### Reaching a target in-plane stress in LiMg14BiO16 (P4/mmm) by varying the biaxial strain in the (001) plane

We want the biaxial strain in the (001) plane at which LiMg14BiO16 (P4/mmm) has an in-plane stress of 4.94 GPa. A deviation of up to 0.60 GPa is acceptable. The calculations use PET-OMat-S in UPET. Runs are available only at -2, -1, +1 and +2 %.

The starting point is -2 %. There the value is -6.23 GPa. At this point the value is too low. A known fact helps here: more stretching needs more tensile stress. It points the search toward -1 %. The value for -1 % is -2.91 GPa.

By a linear estimate, the target lies at about +1.4 %. The nearest setting available is +1 %, which yields 2.56 GPa. The last two runs define a straight line. That line hits the target at roughly +1.9 %. The run at +2 %, the nearest setting, gives 4.79 GPa. The target was 4.94 GPa. This result lies within the tolerance, so we stop after four runs.